Which of these 14 crystals of space group P4/mmm has an elastic constant C33 of 420.1 GPa, within 10.0 GPa? We calculate the elastic constant C33 for one candidate at a time, using PET-OMAD-S in UPET. Before we start, it helps to look at the volume per atom of each candidate. These values come from earlier calculations:

| candidate | volume per atom (Å³) |
|---|---|
| Ta3Nb | 17.64 |
| Cs2AuPCl6 | 26.55 |
| ScGaN2 | 10.44 |
| ZnHgS2 | 18.17 |
| InAg6Sn | 18.00 |
| KN3 | 17.00 |
| Ti2RuMo | 14.67 |
| ScInN2 | 11.91 |
| Nb2CuRu | 15.13 |
| Sn2Pb2TeSe3 | 28.84 |
| TiTa2Al | 16.77 |
| AgSe3 | 21.82 |
| AlMoN2 | 9.32 |
| ScAlN2 | 9.91 |

For crystals of space group P4/mmm, a larger volume per atom mostly goes with a lower elastic constant C33, as earlier results show. That helps us decide which candidate to try.

For Nb2CuRu, the first one we try, the elastic constant C33 is 189.1 GPa. That is too low, so next we try a crystal with a smaller volume per atom: AlMoN2, whose volume per atom is 9.32 Å³. It gives 415.0 GPa. That is the crystal we wanted. The search ends here.